Search among crystals of space group C2 that contain selenium by minimum direct gap

Among 10 crystals of space group C2 that contain selenium, a crystal with a minimum direct gap of 2.152 eV within 0.080 eV is sought. The minimum direct gap is calculated for one candidate at a time, with HSE06 in the unnamed plane-wave code.

Listed below is the formation energy of every candidate, as known from earlier calculations.

```
candidate      formation energy (eV/atom)
Ga2Cu2Se3S                         -0.657
Li2ZnSiSe2S2                       -1.038
ZnAg2SiSe2S2                       -0.532
In2Ag2TeSe3                        -0.510
Al2Ag2TeSe3                        -0.692
Al2Cu2SeS3                         -0.940
AlGaCu2Se2S2                       -0.784
AlGaCu2Te2Se2                      -0.573
ZnAu2SiSe2S2                       -0.369
In2CuAgTe2Se2                      -0.478
```

A trend is known from earlier results for crystals of space group C2 that contain selenium: a higher formation energy mostly goes with a smaller minimum direct gap. It is applied here to guide the choice.

1. For Li2ZnSiSe2S2, the first candidate, a minimum direct gap of 3.481 eV is obtained.
2. A higher formation energy is sought because the last value is too high. The candidate Al2Ag2TeSe3 (-0.692 eV/atom) is taken and gives 2.170 eV.

This crystal is therefore the one sought, and the search ends after two runs.